Calculations with PBEsol in VASP are run on 10 crystals that contain tantalum in turn. The aim is a heat capacity at 300 K of 25.26 J/(K·mol of atoms). The tolerance is 0.20 J/(K·mol of atoms). The following table lists the mean nearest-neighbour distance of each candidate. These values come from earlier calculations.

| candidate | structure | mean nearest-neighbour distance (Å) |
|---|---|---|
| TaNbP2 | Pc | 2.51 |
| TaCo2Ir | P4/mmm | 2.61 |
| YTaO4 | I4_1/amd | 1.92 |
| Ta3Au | Fm-3m | 2.82 |
| HfTa3B8 | P6/mmm | 2.00 |
| YTaS4 | P2/c | 2.44 |
| TaW3 | Cmmm | 2.73 |
| ZrTa3C4 | Pm-3m | 2.25 |
| TaGaNi2 | Heusler | 2.56 |
| LiTaO3 | R3c | 1.95 |

In earlier results for crystals that contain tantalum, the mean nearest-neighbour distance and the heat capacity at 300 K mostly rise together. Candidates with a larger mean nearest-neighbour distance are therefore expected to have a higher heat capacity at 300 K. This guides the choice.

The first calculation is for LiTaO3. The heat capacity at 300 K is 19.28 J/(K·mol of atoms). This result is too low. The next candidate therefore has a larger mean nearest-neighbour distance. It is TaCo2Ir, with a mean nearest-neighbour distance of 2.61 Å. Its result is 24.21 J/(K·mol of atoms). A linear estimate from the last two results points to a mean nearest-neighbour distance of about 2.75 Å. The closest remaining candidate is TaW3, with 2.73 Å. Its result is 24.16 J/(K·mol of atoms). The result for TaW3 does not follow the rule of thumb. It lies further from the target. Other factors besides the mean nearest-neighbour distance matter. Since the value is too low, the next crystal needs a larger mean nearest-neighbour distance. Ta3Au has a mean nearest-neighbour distance of 2.82 Å. Its calculated value is 25.15 J/(K·mol of atoms). This crystal meets the tolerance. The search among candidates is complete.